## Screening of crystals of the Cu3Au type by elastic constant C12

This search looked among 14 crystals of the Cu3Au type for one with an elastic constant C12 of 31 GPa, within 7 GPa, calculating one candidate after another with PBEsol in SIESTA.

Earlier calculations had already given the mean nearest-neighbour distance of every candidate. These values are listed below.

| candidate | mean nearest-neighbour distance (Å) |
|---|---|
| LaGe3 | 3.108 |
| NaZn3 | 2.857 |
| La3In | 3.541 |
| LaSn3 | 3.369 |
| AlCu3 | 2.572 |
| FeNi3 | 2.467 |
| LaPb3 | 3.472 |
| TiZn3 | 2.716 |
| GaRu3 | 2.685 |
| GaFe3 | 2.551 |
| ScAl3 | 2.879 |
| MgPd3 | 2.764 |
| ScPd3 | 2.786 |
| Al3Ni | 2.687 |

For crystals of the Cu3Au type, a larger mean nearest-neighbour distance had mostly gone with a lower elastic constant C12 in earlier results, and this was used to decide which candidate to try. The first candidate was LaPb3, with an elastic constant C12 of 42 GPa. Too high, so the search moved to a larger mean nearest-neighbour distance, choosing La3In at 3.541 Å. It gave 34 GPa. The crystal sought had been found, after two runs.